The pressure required for a target lattice parameter c in Co2NiSi6 (P-3m1)

To locate the pressure that brings the lattice parameter c of Co2NiSi6 (P-3m1) to 9.170 Å (tolerance 0.006 Å), we carried out a series of PBEsol calculations with VASP. Calculations are available only at the following settings: 0, 2, 4, 6 and 8 GPa.

We began at 2 GPa, which yields 9.234 Å.
Because pressure usually shortens the lattice parameters, a value that is too high indicates on which side the target lies. The next run was therefore made at 6 GPa and yielded 9.172 Å.
The result is within the tolerance, so no further runs were required.